Zn2Cd2HgS5 (R3m): matching a target density by varying the biaxial strain in the (0001) plane

The task was to set the biaxial strain in the (0001) plane so that Zn2Cd2HgS5 (R3m) had a density of 4.99 g/cm³, within 0.01 g/cm³. Calculations with CHGNet 0.3.0 in the chgnet package answered it. Runs were possible only at 0, +1, +2 and +3 %.

A first run at +2 % came out at 4.90 g/cm³.

Stretching a crystal usually lowers its density. The value so far was too low, so this fixed the side to search. We ran 0 % and obtained 4.99 g/cm³. The result was close enough to the target of 4.99 g/cm³. The search ended after two runs.